The task was to find the biaxial strain in the (0001) plane that brought the volume per atom of Bi2Sb4Te9 (P-3m1) to 33.107 Å³, within 0.080 Å³. Calculations were done with PET-MAD-S 1.6+D3(BJ) in UPET. Runs were possible only at -4.5, -3, -1.5 and 0 %.

Starting at 0 %, we obtained 33.584 Å³. The result so far was too high. It is known that stretching a crystal usually gives it more volume, so −1.5 % was chosen next and gave 33.051 Å³. This met the target of 33.107 Å³ within the tolerance after two runs in total.